Here the target is a density of 6.9 g/cm³, within 0.1 g/cm³. There are 8 crystals of space group Fmmm that contain sulfur to choose from. We work through them one at a time with PET-OMat-S in UPET 0.3.1.

For each candidate we already have the mean atomic mass:

| candidate | mean atomic mass (u) |
|---|---|
| GaInTeS | 86.05 |
| Pb2TeS | 143.51 |
| Al2TeS | 53.41 |
| PdPt3S4 | 102.49 |
| Pb4Te2SeS | 149.38 |
| Ga2TeS | 74.78 |
| SnPb3TeSe2S | 132.24 |
| Rb2Pt3S4 | 98.27 |

Among crystals of space group Fmmm that contain sulfur, a higher mean atomic mass mostly goes with a higher density. We use this to choose the next candidate.

PdPt3S4 comes first. Its density is 8.9 g/cm³.

A lower mean atomic mass should bring the value down. So we try Al2TeS, at 53.41 u. The result is 3.5 g/cm³.

The last two results, joined by a straight line, point to a mean atomic mass of roughly 84.31 u. Next: GaInTeS (86.05 u), result 5.1 g/cm³.

The value falls short. We choose Rb2Pt3S4 next, since its mean atomic mass, 98.27 u, is higher. It gives 6.1 g/cm³.

Consider where the search has led. The rule we followed, together with the results, puts the mean atomic mass of the wanted crystal between 98.27 u and 102.49 u. We have no untried candidate in that range, so the search stops. Of all the results, that of Rb2Pt3S4 came nearest, at 6.1 g/cm³.